Among 9 cadmium-doped crystals, we look for one whose substitution energy is 1.834 eV, to within 0.090 eV. Each candidate is calculated separately with LDA, using VASP 6.6.1.

The following table gives the distance to the site's neighbours for each candidate, as obtained in earlier calculations.

```
candidate	crystal structure	defect	mean distance to neighbours (Å)
Al2AsP	P3m1	Cd-doped, cell of 36 atoms	2.555
Ti3Hg	Cu3Au type	Cd-doped, cell of 32 atoms	2.851
GaIn2N3	P3m1	Cd-doped, cell of 36 atoms	2.251
Al2SbAs	R3m	Cd-doped, cell of 28 atoms	2.651
In2S3	R-3c	Cd-doped, cell of 30 atoms	2.635
Al4AsP3	Amm2	Cd-doped, −1.2% biaxial strain in the (001) plane, cell of 32 atoms	2.507
AlCu6Ir	R-3m	Cd-doped, cell of 32 atoms	2.552
Ga3InO6	R3	Cd-doped, cell of 40 atoms	2.206
BaMg14Ga	Amm2	Cd-doped, cell of 32 atoms	3.142
```

To choose among the candidates, we use a trend seen in earlier results for cadmium-doped crystals: those with a larger distance to the site's neighbours mostly show a lower substitution energy.

For Cd-doped BaMg14Ga, the first crystal we calculate, the substitution energy is -0.231 eV. This is too low, so we turn to a crystal with a smaller distance to the site's neighbours: Cd-doped In2S3, whose distance to the site's neighbours is 2.635 Å. It gives 1.407 eV. The last two results give a linear estimate. The target should lie at a distance to the site's neighbours of about 2.503 Å. Among those left, Cd-doped Al4AsP3 is closest at 2.507 Å. It yields 1.878 eV. This is close enough to the target, so we have found the crystal in question.